For LuAl2GaO6 (R3), the biaxial strain in the (10-10) plane is sought at which the volume per atom amounts to 10.46 Å³, with a tolerance of 0.02 Å³. Calculations with CHGNet 0.3.0 in the chgnet package serve to find it. The settings open to calculation are restricted to -1.2, 0, +1.2 and +2.4 %.

The starting point is 0 %, for which 10.16 Å³ is found. The value obtained so far is too low. Since stretching a crystal usually gives it more volume, the next run is made at +1.2 %, which gives 10.31 Å³.

A linear estimate from the last two runs places the target at about +2.4 %. The run is therefore made at +2.4 %, the nearest available setting, and yields 10.46 Å³. The deviation from the target of 10.46 Å³ is within the tolerance, so the search stops here, after three runs in all.